### A crystal with a chosen longitudinal speed of sound among crystals of space group P3m1 that contain nitrogen

For 10 crystals of space group P3m1 that contain nitrogen I look for a longitudinal speed of sound of 8.227 km/s, allowing 0.100 km/s. The longitudinal speed of sound is calculated in the unnamed code with r2SCAN, one candidate after another.

Each candidate's mean atomic mass is given below. These values are known before the search starts.

```
candidate  mean atomic mass (u)
Ti2NbCN2                  38.11
Al5GaP3N3                 28.30
NbMoCN                    53.72
MgSnN2                    42.76
ZrCdN2                    57.91
Ta2WCN2                   97.63
Zr2HfC2N                  66.49
AlIn3As3N                 76.28
Nb2WCN2                   68.28
Zr2NbCN2                  52.56
```

In earlier results for crystals of space group P3m1 that contain nitrogen, crystals with a higher mean atomic mass mostly had a lower longitudinal speed of sound. I rely on this when picking the next candidate.

A first calculation, for MgSnN2, gives a longitudinal speed of sound of 6.437 km/s. That is too low, so I turn to a crystal with a lower mean atomic mass: Al5GaP3N3, whose mean atomic mass is 28.30 u. It gives 8.234 km/s. This crystal meets the target of 8.227 km/s, so the search ends here.